## Dependence of the density of AlGaInSb3 (P3m1) on biaxial strain in the (0001) plane

Calculations with PET-OMat-S+D3(BJ) in UPET 0.3.1 locate the biaxial strain in the (0001) plane that brings the density of AlGaInSb3 (P3m1) to 5.16 g/cm³, within 0.01 g/cm³. The computed data cover only the settings -3.6, -2.4, -1.2 and 0 %.

Run one, at −1.2 %, gives 5.25 g/cm³.

It is known that stretching a crystal usually lowers its density. As the value obtained so far is too high, 0 % is chosen next and yields 5.16 g/cm³. This meets the target within the tolerance and concludes the search.